We search 12 crystals that contain antimony for one with an effective electron mass of 1.51 mₑ. A deviation of up to 0.01 mₑ is accepted. Each candidate is calculated in turn with SCAN in VASP. All structures had already been relaxed with PBEsol. This is a different method from the one used for the values. For each candidate, earlier calculations provide the band gap. The table collects these values.

```
candidate    structure  band gap (eV)
NaSbTeSe           R3m            1.0
TaSbN2O           Fmmm            0.3
AlGaSbP           Pmm2            0.5
Al5Sb2As2P          Cm            1.1
Al2In4SbP5          Pm            0.6
InAlSb2         Pmn2_1            0.6
Al5SbAs2P2       I-4m2            1.2
AlIn2Sb2P        I-4m2            0.5
Al3GaSb2As2       Cmm2            0.6
LiSbTe2          Fd-3m            1.0
TaNbVSbO10          Pm            1.5
K4BeSb2           R-3m            1.5
```

For crystals that contain antimony, earlier results link band gap and effective electron mass. When the band gap is larger, the effective electron mass is mostly larger as well. This guides the search. The first candidate is NaSbTeSe. Its effective electron mass comes out at 0.16 mₑ. This is below the target. A larger band gap should help. TaNbVSbO10 has a band gap of 1.5 eV, and its result is 1.51 mₑ. The value meets the target of 1.51 mₑ. The search ends with this crystal.